The goal is a minimum direct gap of 0.91 eV, within 0.08 eV. The candidates are 11 crystals that contain selenium. We calculate them one after the other with PBEsol+D3(BJ), using PySCF 2.15.1. The crystal structures were relaxed beforehand with another method, PBE+D3(BJ).

Each candidate has a known mean atomic mass. You find it in the following table.

| candidate | structure | mean atomic mass (u) |
|---|---|---|
| Bi3SbTe4Se2 | Cm | 142 |
| In8Se5S3 | P3m1 | 88 |
| Al8Se5S3 | P3m1 | 44 |
| Al4SeS3 | P3m1 | 35 |
| Ga4SeS3 | P3m1 | 57 |
| In2SeS | P3m1 | 85 |
| Al4TeSeS2 | P3m1 | 47 |
| GaSe | P-6m2 | 74 |
| As4Se3S3 | Cm | 63 |
| LiSe2ClO2 | Imm2 | 39 |
| Al2SeS | P3m1 | 41 |

This rule holds for crystals that contain selenium in earlier results: if the mean atomic mass is higher, the minimum direct gap is mostly smaller. It guides the search.

First we calculate In8Se5S3. Its minimum direct gap is 0.22 eV.

This falls short. We try Ga4SeS3, with a lower mean atomic mass of 57 u. It gives 1.19 eV.

A linear estimate from the last two results gives a mean atomic mass of about 66 u. Among the crystals left, As4Se3S3 is nearest, at 63 u. It gives 0.90 eV.

So this crystal is the one we wanted. We stop.